# Young's modulus across crystals that contain oxygen: progress toward a match

Using MACE-MPA-0 in MACE 0.3.16, we searched among 9 crystals that contain oxygen for one whose Young's modulus is 73.88 GPa, allowing a deviation of 6.00 GPa, and calculated the candidates one by one.

The volume per atom of each candidate is known from earlier calculations and is listed in the table below.

```
candidate      structure  volume per atom (Å³)
ScAl2InO6         P2_1/c                  11.2
TaNbAl2O8            I-4                  10.0
MgTiO3               R-3                  10.6
Sr2HfSnO6           C2/m                  13.8
Al3InO6               Pm                  11.2
Si4GeSn2CO16          C2                  15.0
Zn3Sb2O8            C2/c                  15.4
Hf2Ti4TaNbO16       Imm2                  11.7
MgAl4CdO8          F-43m                  10.3
```

For crystals that contain oxygen, previous results indicate that the Young's modulus tends to be lower where the volume per atom is larger, and the choice of the next candidate followed this trend.

The first candidate was Zn3Sb2O8, whose Young's modulus came out as 49.43 GPa. That was lower than wanted, so the search continued with Si4GeSn2CO16, which has a smaller volume per atom at 15.0 Å³. Its result was 60.45 GPa. A straight line through the last two results puts the target at a volume per atom of about 14.5 Å³. Of the remaining candidates, Sr2HfSnO6 comes nearest with 13.8 Å³, and it gave 205.85 GPa. After three runs, the search closes without finding the crystal it was looking for. The rule behind the search, applied to the results so far, calls for a volume per atom between 13.8 Å³ and 15.0 Å³, but no candidate that remains untried lies within those bounds. Of the crystals computed, Si4GeSn2CO16 came closest, with 60.45 GPa.